We want a crystal with an effective hole mass of 2.477 mₑ, within 0.050 mₑ, from a list of 8 crystals of space group Pmn2_1 that contain oxygen. Method: r2SCAN, program: unnamed code, one candidate per run.

The table below gives the band gap of each candidate, taken from earlier calculations.

| candidate | band gap (eV) |
|---|---|
| Zr2SO3 | 1.472 |
| SiGeO4 | 3.888 |
| CdBi2O6 | 0.315 |
| YScO3 | 2.711 |
| ZrGeO4 | 2.660 |
| CaBi2O6 | 0.721 |
| GdYSc2O6 | 4.604 |
| HfGeO4 | 2.818 |

Earlier results for crystals of space group Pmn2_1 that contain oxygen show that those with a larger band gap mostly have a smaller effective hole mass, which helps pick the next candidate.

The first run is HfGeO4, giving 1.796 mₑ.

That falls short. Trying a smaller band gap with Zr2SO3 (1.472 eV) gives 1.281 mₑ.

Not what the rule of thumb predicted: Zr2SO3 is further off. Band gap isn't everything here. On to the next. Since the value is too low, the next candidate should have a smaller band gap. CdBi2O6 (0.315 eV) is chosen and gives 2.467 mₑ.

This one fits 2.477 mₑ within the tolerance, so the search ends here after three runs.